**Progress on finding the biaxial strain in the (111) plane that gives ZnCu (CsCl type) the wanted volume per atom**

Using PET-OMAD-S in UPET, we searched for the biaxial strain in the (111) plane that brings the volume per atom of ZnCu (CsCl type) to 12.024 Å³, with a tolerance of 0.030 Å³. Only the settings -1.5, -0.75, 0, +0.75 and +1.5 % were available for runs, and no values between them have been computed.

A first run at +0.75 % yielded 12.450 Å³. The value obtained so far was too high, and since stretching a crystal usually gives it more volume, the search moved to 0 %, which gave 12.309 Å³.

Drawing a straight line through the two most recent results puts the target near -1.52 %. We therefore chose -1.5 %, which is as close as the settings allow, and found 12.041 Å³. The result matches the target of 12.024 Å³ within the tolerance, and with three runs made the search was finished.